# Crystals of four elements with a chosen Debye temperature

Here we look for a crystal among 14 crystals of four elements with a Debye temperature of 141 K, within 10 K, calculating the Debye temperature with PET-OMat-S in UPET 0.3.1 candidate by candidate.

The mean atomic mass of each candidate is already known and listed below.

```
candidate           mean atomic mass (u)
TaNbMo2P4 (Pmm2)                      74
Fe4Sb3AsS4 (P1)                       66
Hg6Te3Se2S (P3m1)                    148
ZrTi2CrC4 (C2/m)                      36
Al4Sb2AsP (P1)                        57
SrMnBiAs (I4/mmm)                    107
Al2Ga2As3P (Fmm2)                     56
TiCoPt3Si10 (R3m)                     65
Sn3PbSe3S (P4/mmm)                   104
Ta3Nb3C4N2 (C2)                       75
AlBAsN (Pmm2)                         32
MgZn5Te3Se3 (P3m1)                    81
Zn4CdTe4Se (Imm2)                     96
Al4Co2CuPt (P1)                       61
```

Among crystals of four elements, a higher mean atomic mass has mostly gone with a lower Debye temperature in earlier results. That is a useful guide for picking the next candidate.

A first calculation for Al2Ga2As3P yields a Debye temperature of 370 K. That is too high, so the next candidate has a higher mean atomic mass: Zn4CdTe4Se, with 96 u. It gives 207 K. The last two results, joined by a straight line, suggest a mean atomic mass of about 112 u. Next is therefore SrMnBiAs, at 107 u, the nearest remaining candidate, giving 193 K. From a straight line through the last two points, the target corresponds to a mean atomic mass of roughly 148 u. Among the remaining crystals, Hg6Te3Se2S with 148 u comes closest. It gives 140 K. That is close enough to 141 K, which makes this the crystal the search was after.